Search over pressure for a target band gap of Al3SbAsP (P3m1)

At which pressure does the band gap of Al3SbAsP (P3m1) reach 0.601 eV, within 0.020 eV? PBE calculations in GPAW answer this. Only 0, 2, 4, 6 and 8 GPa are available as settings for the runs.

The run at 8 GPa comes first and returns 0.244 eV. Since the first run, at an extreme setting, came out too low, the search can only move in one direction. 4 GPa is next and yields 0.433 eV. A straight line through the last two results points to roughly 0.4 GPa. We take 0 GPa, the nearest setting available, and get 0.603 eV. That meets the target 0.601 eV within the tolerance. Search complete after three runs.